At which biaxial strain in the (001) plane does CrB (Cmcm) attain a Fermi velocity of 3.34 ×10⁵ m/s, within 0.01 ×10⁵ m/s? PBEsol calculations in VASP address this. The accessible settings are limited to -1.6, -0.8, 0, +0.8 and +1.6 %.

Initially, at −0.8 %, the value is 3.45 ×10⁵ m/s.

This is too high, and one run does not indicate the direction, so a second run at 0 % follows. It gives 3.40 ×10⁵ m/s.

Following a straight line through the latest pair of runs points to roughly +0.96 %. The calculation at +0.8 % returns 3.34 ×10⁵ m/s.

Since this matches the target of 3.34 ×10⁵ m/s within the tolerance, no further runs are needed.